## Picking one of the crystals of space group Pm by its minimum direct gap

This page tracks a search through 9 crystals of space group Pm for a minimum direct gap of 0.774 eV within 0.100 eV, with each candidate calculated separately in Quantum ESPRESSO at the PBEsol level. From previous calculations we already know the formation energy of each candidate. These values are listed here.

| candidate | formation energy (eV/atom) |
|---|---|
| B8PN7 | −0.9895 |
| Al2GaInS6 | −0.8021 |
| Ga3In2B3N8 | −0.3019 |
| Ba3CdF8 | −3.4523 |
| Al5Ga2InSb2As6 | −0.2849 |
| HfTi3O8 | −3.1757 |
| Ga5In3N8 | −0.3680 |
| HfTi2Pb3O9 | −2.4547 |
| ZnGa2SnN4 | −0.2966 |

Among crystals of space group Pm, a higher formation energy has mostly gone together with a smaller minimum direct gap in earlier results. We use this to choose the next candidate.

1. The first candidate is Ba3CdF8, and its minimum direct gap comes out as 4.782 eV.
2. That is too high, so a crystal with a higher formation energy is next: Al5Ga2InSb2As6, whose formation energy is −0.2849 eV/atom. It gives 0.546 eV.
3. A straight line through the last two results puts the target at a formation energy of about −0.4554 eV/atom. Of the remaining candidates, Ga5In3N8 comes nearest with −0.3680 eV/atom, and it gives 0.752 eV.

With this result the search is complete, as this crystal is the one we set out to find.